**Determination of the biaxial strain in the (110) plane at which MoSi2 (I4/mmm) attains a specified density**

This entry documents a search for the biaxial strain in the (110) plane at which MoSi2 (I4/mmm) attains a density of 6.00 g/cm³ (tolerance 0.02 g/cm³), using PBE in VASP 6.6.1. Calculations are available only at the following settings: 0, +0.75, +1.5 and +2.25 %.

The first run, at 0 %, gives 6.20 g/cm³.

As stretching a crystal usually lowers its density, and the value obtained so far was too high, the search continued with +0.75 %. The result was 6.12 g/cm³.

The direction was correct, but the target was not yet reached. At +2.25 %, the result is 5.97 g/cm³.

Since the target falls between the values at +0.75 % and +2.25 %, +1.5 % is chosen next, yielding 6.05 g/cm³.

No setting meets the tolerance. The target of 6.00 g/cm³ lies between the results for the neighbouring settings +1.5 % and +2.25 %, but neither is close enough. The closer of the two is +2.25 %, with 5.97 g/cm³. A straight line between the two results reaches the target at about +1.97 %.